Calculations with LDA in SIESTA 5.4.2 are used to find the biaxial strain in the (001) plane at which the maximum atomic spin moment of MnIr (P4/mmm) comes to 1.903 μB, allowing a deviation of 0.010 μB. Structural relaxation preceded these calculations and was carried out with PBEsol. The available settings are restricted to 0, +0.5, +1 and +1.5 %, and no intermediate values can be computed.

At +1.5 %, the starting point, the result is 2.033 μB. The next run uses +1 % and gives 1.967 μB. It was chosen because the first run, at a setting at one end of the range, had given a value that was too high, which left only settings on one side. Drawing a straight line through the two most recent results, one expects the target at roughly +0.52 %. At +0.5 %, the nearest setting to this, the value is 1.901 μB. The run at +0.5 %, giving 1.901 μB, satisfies the target of 1.903 μB. In all, three runs were made.

A complete list of the runs, arranged in the order in which they were made, is given below.

| strain (%) | max. spin moment of an atom (μB) |
|---|---|
| 1.5 | 2.033 |
| 1 | 1.967 |
| 0.5 | 1.901 |